Exercise: find the pressure for which the mean nearest-neighbour distance of Ba3Ti2TaO9 (P4/mmm) equals 2.135 Å to within 0.001 Å. We use PBEsol, as implemented in VASP. The allowed settings are 0, 3, 6 and 9 GPa, and no others.

Start with a run at 0 GPa. This gives 2.145 Å. We have a value that is too high. It is known that pressure usually brings the atoms closer together. That points the search toward 3 GPa. With 3 GPa we obtain 2.135 Å. The value matches the target within the tolerance. The search is complete after two runs.